At which biaxial strain in the (110) plane does the mean nearest-neighbour distance of MnN (zinc blende) come to 1.827 Å, within 0.001 Å? Calculations with r2SCAN, carried out in VASP, are used to answer this. The settings for which runs can be made are limited to -2, -1, 0, +1 and +2 %. Values between or beyond these cannot be calculated.

The search begins at +1 %, where the result is 1.835 Å.

The current value is too high. It is known that stretching a crystal usually moves its atoms apart, so the search continues with -1 %, which yields 1.827 Å.

The result agrees with the target of 1.827 Å within the tolerance, so the search is complete after two runs.